The question here is at which biaxial strain in the (111) plane the density of Sr3SbN (Pm-3m) reaches 4.94 g/cm³, within 0.01 g/cm³. We answer it with PET-OMAD-S+D3(BJ) calculations in UPET 0.3.1. The available settings are limited to 0, +0.8, +1.6 and +2.4 %.

The first calculation is done at 0 %. It comes out at 5.13 g/cm³.

Our current value is too high, and stretching a crystal usually lowers its density. The search therefore moves to +1.6 %, which gives 5.01 g/cm³.

A straight line through the last two runs reaches the target at about +2.53 %. The nearest setting available is +2.4 %, which gives 4.94 g/cm³.

The result is close enough to the target, so we are done after three runs.